Task for Fe2CoNi3B6 (Amm2): tune the biaxial strain in the (010) plane until the density hits 7.388 g/cm³, within 0.006 g/cm³. All runs use PBEsol in VASP. The setup allows runs at -2.25, -1.5, -0.75 and 0 % and at no other settings.

We begin with 0 %, which yields 7.350 g/cm³.

The value so far is too low. Since stretching a crystal usually lowers its density, the next run moves to -1.5 %, which gives 7.432 g/cm³.

We fit a straight line to the last two runs, which hits the target near -0.70 %. The run at -0.75 %, closest to that, gives 7.390 g/cm³.

Target reached: -0.75 % gives 7.390 g/cm³. Total: three runs.